Choice of the share of Br replaced by I for a prescribed refractive index of BeBr2 (Ibam)

Objective: the share of Br replaced by I at which BeBr2 (Ibam) has a refractive index of 1.81, to within 0.01. Method: PBE+D3(BJ) as implemented in the unnamed code. Calculations are available only at the following settings: 0, 25, 50, 75 and 100 %.

At 0 %, the initial calculation yields 1.76. An extreme setting was tried first. Its result was too low, which leaves only the settings on one side of it. Of these, 50 % is run next and gives 1.86.

The linear estimate is 25 %. The nearest setting, 25 %, is calculated next and gives 1.81. The target of 1.81 is thus reached within tolerance after three runs.